# Protocol: selecting one of the crystals that contain barium by its Debye temperature

Aim: a crystal among 8 crystals that contain barium with a Debye temperature of 306.5 K, within 5.0 K. Method: PET-MAD-S 1.6+D3(BJ) in UPET 0.3.1, one candidate at a time.

For every candidate I already have the mean atomic mass:

```
candidate,structure,mean atomic mass (u)
BaZnPF,P4/nmm,63.2
Ba2TiSnO6,P4/mmm,53.7
BaSrBi,Imm2,144.6
Ba6BiAsN2,Fm-3m,113.6
Ba5Sr3Zn4S12,Pm,66.5
BaSr7Zn4S12,Pm,58.2
BaSrCa2N2Cl2,R3m,50.5
BaScGeH,P-6m2,64.0
```

In earlier results for crystals that contain barium, the ones with a higher mean atomic mass have mostly shown a lower Debye temperature. This guides which candidate I try next.

My first calculation is for BaZnPF. It gives 315.6 K. The value is above the target. I move to Ba5Sr3Zn4S12, whose mean atomic mass is higher (66.5 u), and obtain 292.6 K. With the result below the target, I go to a lower mean atomic mass and calculate BaScGeH (64.0 u). It gives 306.1 K. This crystal is the one I was looking for, so the search ends here.